Locating the biaxial strain in the (10-10) plane at which Al2GaInO6 (R3) reaches a target band gap

Calculations with PBE in VASP determine at which biaxial strain in the (10-10) plane the band gap of Al2GaInO6 (R3) comes to 2.947 eV within 0.008 eV. The available settings are limited to -3, -2, -1 and 0 %.

Our starting point is -1 %, with a result of 3.014 eV.

The result lies above the target, so we probe -3 % to see which way the value moves. This run gives 3.099 eV.

A straight line through the last two runs reaches the target at about +0.6 %. The nearest available setting is 0 %, which gives 2.945 eV.

This satisfies the tolerance, and the search concludes.

The table below lists all runs described above in the order in which we performed them.

```
strain (%)  band gap (eV)
-1                  3.014
-3                  3.099
0                   2.945
```